This page tracks a search: what pressure brings the volume per atom of W (bcc) to 16.01 Å³, to within 0.03 Å³? The calculations use SevenNet-0 in SevenNet 0.13.0. The workflow accepts only 0, 3, 6 and 9 GPa as settings, so the answer has to come from this list.

Starting at 0 GPa, we obtain 16.23 Å³. With the value too high, we turn to 6 GPa, because pressure lowers the volume per atom. This run gives 15.92 Å³. A straight line through the last two runs reaches the target at about 4.3 GPa. The nearest available setting is 3 GPa, which gives 16.07 Å³. No setting reaches 16.01 Å³ within the tolerance. The target lies between the results for 3 GPa and 6 GPa, but neither comes close enough. The closest is 3 GPa, with 16.07 Å³. A straight line between the two results reaches 16.01 Å³ at about 4.2 GPa.